### Which of the crystals that contain indium has the wanted band gap

Using PBE in GPAW 26.7.0, we calculate the band gap of 10 crystals that contain indium one at a time until one reaches 1.050 eV, within 0.100 eV. The following list gives the known mean atomic mass for all candidates.

| candidate | mean atomic mass (u) |
|---|---|
| AlIn5P6 (P3m1) | 65.58 |
| CsInBrF2 (Imm2) | 73.13 |
| LuAlIn2 (P4/mmm) | 107.90 |
| AlGa2InP4 (Pm) | 50.64 |
| YScIn2O6 (R3) | 45.95 |
| InI (CsCl type) | 120.86 |
| Al5InAs3P3 (Cm) | 47.28 |
| AlInSe3 (R-3c) | 75.74 |
| InCu2Sb (Pmn2_1) | 90.92 |
| LiIn (CsCl type) | 60.88 |

Among crystals that contain indium, a higher mean atomic mass has mostly gone together with a smaller band gap in earlier results. This trend, which we apply only within crystals that contain indium, guides our choice.

The search starts with LiIn, for which the result is 0.000 eV.

The result is too low, so we pick YScIn2O6, which has a lower mean atomic mass of 45.95 u. Its calculation gives 2.646 eV.

A linear estimate based on the last two results gives a mean atomic mass of about 54.96 u, and AlGa2InP4, with 50.64 u, is closest among the remaining candidates. Its result is 1.115 eV.

This crystal satisfies the target of 1.050 eV, which ends the search.